It is to be determined at which biaxial strain in the (001) plane the mean nearest-neighbour distance of Ta3VW2N6 (Pmm2) is 2.150 Å, with a tolerance of 0.002 Å. PBEsol calculations in VASP are used for this. Only the settings -1.5, 0, +1.5 and +3 % are available for the runs.

A first run was made at 0 %, giving 2.165 Å.

The value obtained so far is too high. Since stretching a crystal usually moves its atoms apart, the next run is made with -1.5 %, which gives 2.150 Å. This agrees with the target of 2.150 Å within the tolerance. The search is therefore completed, after two runs.